# Finding the biaxial strain in the (110) plane at which HfTa2NbC4 (I4/mmm) reaches a target volume per atom

We determine at what biaxial strain in the (110) plane the volume per atom of HfTa2NbC4 (I4/mmm) comes to 11.31 Å³ within a tolerance of 0.02 Å³. The calculations are carried out with PBEsol in VASP 6.6.1. The setup permits computations at 0, +0.75, +1.5 and +2.25 %, and no further settings are included in the series.

The search opens with a run at +0.75 %, which gives 11.36 Å³. As the current result is too high and stretching a crystal usually gives it more volume, the search continues on the side this indicates, with 0 %. That run gives 11.24 Å³. The search ends without a setting that satisfies the tolerance. Settings 0 % and +0.75 % are neighbours and their results enclose the target of 11.31 Å³, yet both miss it by more than allowed. Interpolating linearly between them places the target near +0.44 %, while the closest actual result, 11.36 Å³, belongs to +0.75 %.